The task is to find the share of N replaced by P at which AlBN2 (P-4m2) has a density of 3.11 g/cm³, within 0.04 g/cm³. I use PET-OMat-S in UPET 0.3.1 for the calculations. I can only run the calculations at 0, 25, 50, 75 and 100 %, so the answer must be picked from these settings.

The first calculation is at 100 %. It gives 2.58 g/cm³. My first run already used a setting at one end of the range, and its value came out too low. That leaves only settings on one side, so I try 50 % next. It gives 3.00 g/cm³. The last step went the right way but not far enough, so I go further, to 25 %. This gives 3.10 g/cm³. That is within the tolerance, which ends the search.